Finding the biaxial strain in the (11-20) plane that gives Zn6Hg2SeS7 (P3m1) a chosen in-plane stress

At which biaxial strain in the (11-20) plane does the in-plane stress of Zn6Hg2SeS7 (P3m1) come to -2.06 GPa, within 0.20 GPa? This is answered with PBE in GPAW. The available runs are limited to -2, -1, +1 and +2 %.

At +2 %, the first run gives 2.18 GPa. The next run uses -1 % and gives -1.09 GPa. This choice follows from the last result, which was too high, and from the fact that more stretching needs more tensile stress. A straight line through the last two runs reaches the target at about -1.9 %. The nearest setting available is -2 %. It gives -2.17 GPa. With this, the target is reached. Three runs were needed in total.